# Search of crystals of space group Imm2 for a target band gap

Candidates: 11 crystals of space group Imm2. The band gap of each is calculated in turn with HSE06 in VASP until one reaches 0.9 eV within 0.1 eV. Structures: relaxed in advance with PBEsol, not with the method used for these values.

The table below gives the mean atomic mass of every candidate, which is known beforehand.

| candidate | mean atomic mass (u) |
|---|---|
| MnCd2Te2Se | 102.3 |
| CsK3Ag4O4 | 62.1 |
| YScInN3 | 48.5 |
| CsAgP2S6 | 49.5 |
| CdHg2Te3 | 149.4 |
| Sc2GeTe2Se2 | 82.2 |
| SiGe9 | 68.2 |
| Zn2BeS3 | 39.3 |
| MgZnHg3Te5 | 132.9 |
| ZrHfTiSiO8 | 39.5 |
| Si2GeSnO8 | 31.3 |

Guide for crystals of space group Imm2: a higher mean atomic mass mostly means a smaller band gap, according to earlier results. The search starts with YScInN3, which gives 2.3 eV. Since the value exceeds the target, Sc2GeTe2Se2 is chosen next for its higher mean atomic mass of 82.2 u. Result: 0.5 eV. By a linear estimate from the last two results, the target lies at a mean atomic mass near 74.7 u. SiGe9, at 68.2 u, is the closest remaining candidate and gives 0.9 eV. This is the crystal sought, and the search ends.